### Work function among films with (010) faces that contain tin

The aim is to find, among 9 films with (010) faces that contain tin, one with a work function of 3.67 eV within 0.05 eV. Candidates are calculated one after the other with PBEsol in GPAW 26.7.0. For each candidate, the mean nearest-neighbour distance from earlier calculations is given in the table.

```
candidate         crystal structure                     film  mean nearest-neighbour distance (Å)
Sn3Te2Se(010)                  C2/m                    6.6 Å                                 2.98
InSn(010)                      C2/m                    8.5 Å                                 3.22
CuAuSn2(010)                   Pnnm                   14.6 Å                                 2.66
Hf3Sn3S2O10(010)                  –   10 Å, S at the surface                                 2.09
Hf4ZnSn(010)                   C2/m                    5.4 Å                                 2.88
Si3GeSnC3(010)                   Cm                   10.3 Å                                 1.96
In2CdSn3(010)                     –  10 Å, Cd at the surface                                 3.05
HfSnO4(010)                    Cmmm                    3.4 Å                                 2.04
Si3Ge3SnC(010)                   Cm                    7.7 Å                                 2.16
```

Earlier results for films with (010) faces that contain tin show that those with a larger mean nearest-neighbour distance mostly have a smaller work function. This trend guides the choice of candidates.

1. We start with Si3GeSnC3(010), which gives 4.95 eV.
2. Above the target, the search moves to a larger mean nearest-neighbour distance and takes Hf4ZnSn(010) (2.88 Å). This gives 3.66 eV.

With a result inside the tolerance, this is the crystal sought, found after two runs.